Locating a target band gap for ZnGeN2 (R-3m) by scanning the biaxial strain in the (0001) plane

For ZnGeN2 (R-3m), the biaxial strain in the (0001) plane giving a band gap of 0.86 eV within 0.01 eV is sought through WC calculations in Elk 10.4.9. Before the present calculations, each structure was relaxed with PBEsol. Within this study, simulations are restricted to -3.6, -2.4, -1.2 and 0 %.

We start at 0 % and obtain 0.74 eV. Here the first setting, taken from one end of the range, gave too low a result. Consequently, the search moves to -2.4 %, which gives 0.98 eV.

Linear estimation from the last two points suggests about -1.2 %, so -1.2 % is run next, yielding 0.86 eV. This lies within the tolerance of the target, so the search ends after three runs.

The table below collects every run reported here, ordered as carried out.

<table>
<tr><th>strain (%)</th><th>band gap (eV)</th></tr>
<tr><td>0</td><td>0.74</td></tr>
<tr><td>-2.4</td><td>0.98</td></tr>
<tr><td>-1.2</td><td>0.86</td></tr>
</table>